The strain along [100] under uniaxial stress required for ZrNbCN (P4/mmm) to have a mean nearest-neighbour distance of 2.2344 Å, within a tolerance of 0.0005 Å, is found through a series of PBEsol calculations in VASP. Calculations are available only at the settings -1.5, -1, -0.5 and 0 %.

The first run, at 0 %, gives 2.2438 Å.

The value obtained so far is too high. Since stretching a crystal usually moves its atoms apart, the next run uses -0.5 %, which gives 2.2405 Å.

Following a straight line through the two latest results leads to about -1.42 %. The nearest setting, -1.5 %, produces 2.2342 Å.

The result therefore matches the target of 2.2344 Å within the tolerance, and no further runs are needed.